**Finding the share of Zr replaced by Sn at which Zr2Si2SO7 (Cm) reaches a chosen volume per atom**

This part asks at which share of Zr replaced by Sn the volume per atom of Zr2Si2SO7 (Cm) comes to 13.28 Å³, with a tolerance of 0.03 Å³. To answer this, calculations were run with MACE-MPA-0 in MACE. Calculations can only be carried out at the following settings: 0, 25, 50, 75 and 100 %.

The search starts at 25 %, where the result is 12.93 Å³.

This is lower than the target. To see which direction helps, a second run is made at 50 %, with a result of 13.13 Å³.

Drawing a straight line through the last two results puts the target at about 69 %. The closest available setting is 75 %, and there the value is 13.29 Å³.

This meets the target of 13.28 Å³ within the tolerance, and the search ends.

Below, the runs are shown together in one table, in the same order as they were carried out.

| share replaced (%) | volume per atom (Å³) |
|---|---|
| 25 | 12.93 |
| 50 | 13.13 |
| 75 | 13.29 |